The aim is to find the biaxial strain in its plane at which the minimum direct gap of WTeS (single layer) reaches 1.579 eV, within 0.010 eV. This is determined by calculations with r2SCAN in GPAW 26.7.0. Runs can be performed at -1, -0.5, 0, +0.5 and +1 %, and at no other setting.

A first calculation at 0 % gives 1.636 eV. The value is too high. One run does not indicate the direction, so a second run follows at −0.5 %, giving 1.701 eV. Linear estimation from the last two runs places the target near +0.44 %. The closest available setting, +0.5 %, gives 1.574 eV. The result agrees with the target of 1.579 eV within the tolerance, so no further runs were made.